The search covers 10 crystals of space group R3 and looks for an elastic constant C12 of 92.87 GPa within 4.00 GPa. Each candidate is calculated in turn with PET-MAD-S 1.6+D3(BJ) in UPET.

The table lists the mean nearest-neighbour distance for each candidate, taken from earlier calculations.

| candidate | mean nearest-neighbour distance (Å) |
|---|---|
| NaLiZrMoO6 | 1.9570 |
| YSbI6 | 3.0255 |
| Ru4Ge3Pb | 2.4797 |
| Sn3Se4S2 | 2.6380 |
| Na2TiMoO6 | 1.9253 |
| ZnGeBr6 | 2.5147 |
| Al3Ga3WO12 | 1.8817 |
| Sc3Ga3WO12 | 1.9217 |
| SbAsI6 | 2.8863 |
| Ga3In3WO12 | 1.9390 |

In earlier results on crystals of space group R3, mean nearest-neighbour distances and elastic constants C12 mostly move in opposite directions, a larger mean nearest-neighbour distance going with a lower elastic constant C12. The search relies on this.

Starting with Sn3Se4S2, the result is 40.89 GPa. Too low. A candidate with a smaller mean nearest-neighbour distance is next, NaLiZrMoO6 (1.9570 Å), which gives 54.34 GPa. This is too low, so the next candidate has a smaller mean nearest-neighbour distance: Al3Ga3WO12, with 1.8817 Å. It gives 145.57 GPa. Linear estimate: mean nearest-neighbour distance of about 1.9252 Å. Nearest remaining candidate: Na2TiMoO6 (1.9253 Å), giving 91.23 GPa. The crystal therefore meets the target 92.87 GPa, which completes the search.